I looked for the biaxial strain in the (010) plane that brings the density of SnSiO4 (Cmmm) to 5.750 g/cm³, within 0.008 g/cm³, using PET-MAD-S 1.6 in UPET. We can only run at 0, +0.5, +1 and +1.5 %, which means the closest match among those is the best we can report.

The first run, at 0 %, gives 5.907 g/cm³. The current value is too high, and stretching a crystal usually lowers its density. That makes +0.5 % the sensible next step. It gave 5.855 g/cm³. A straight line through the last two runs hits the target at about +1.51 %. The nearest setting available is +1.5 %, which gives 5.750 g/cm³. This one is inside the tolerance, which ends the search.